Locating the biaxial strain in its plane at which In2GeTe4 (single layer) reached the desired work function

Calculations with PBEsol in Quantum ESPRESSO 7.5 were made to find at which biaxial strain in its plane the work function of In2GeTe4 (single layer) would come to 5.11 eV, with a tolerance of 0.01 eV. Calculations could be performed at -1.5, -0.75, 0, +0.75 and +1.5 %, and at these settings alone.

The search began at -0.75 %, where the value came out at 5.15 eV. As the result lay above the target and the direction was not yet known, a second run was made at -1.5 %. This gave 5.11 eV. This result met the target of 5.11 eV within the tolerance, which ended the search after two runs.